# How we picked a crystal by its volume per atom from crystals of two elements

We had 9 crystals of two elements and wanted one with a volume per atom of 20.33 Å³, give or take 0.70 Å³. Each candidate took its own revPBE+D3(BJ) calculation in VASP, one after the other. This was the mean atomic mass we already knew for each candidate:

\begin{tabular}{lr}
\hline
candidate & mean atomic mass (u) \\
\hline
CdSe (wurtzite) & 95.7 \\
GaP (wurtzite) & 50.3 \\
HfC (rock salt) & 95.3 \\
PtSe2 (CdI2 type) & 117.7 \\
Nb3Sn (Pm-3n) & 99.4 \\
TiAl3 (I4/mmm) & 32.2 \\
GaSb (zinc blende) & 95.7 \\
CuO (C2/c) & 39.8 \\
BP (wurtzite) & 20.9 \\
\hline
\end{tabular}

We relied on a trend from earlier results for crystals of two elements: a higher mean atomic mass mostly came with a larger volume per atom.

1. We picked TiAl3 to start with, and it came out at 14.95 Å³.
2. The value was too low. Next came GaP, a crystal with a higher mean atomic mass (50.3 u), and it gave 19.88 Å³.

That matched the target of 20.33 Å³, and the search ended after two runs.